## Fe6SiGe (P4/mmm): density against biaxial strain in the (001) plane

At what biaxial strain in the (001) plane does the density of Fe6SiGe (P4/mmm) equal 7.691 g/cm³ to within 0.003 g/cm³? This is determined by PBE calculations in VASP. The set of permitted settings is restricted to -2, -1, 0, +1 and +2 %.

A first calculation at +1 % returns 7.699 g/cm³. The setting +2 % is chosen next, since the value so far is too high and stretching a crystal usually lowers its density. The calculation at +2 % gives 7.684 g/cm³. No available setting meets the tolerance. The target 7.691 g/cm³ lies between the results for +1 % and +2 %, which are neighbouring settings, but neither result is close enough. The closer of the two is +2 %, with 7.684 g/cm³. Linear interpolation between the two results reaches the target at about +1.5 %.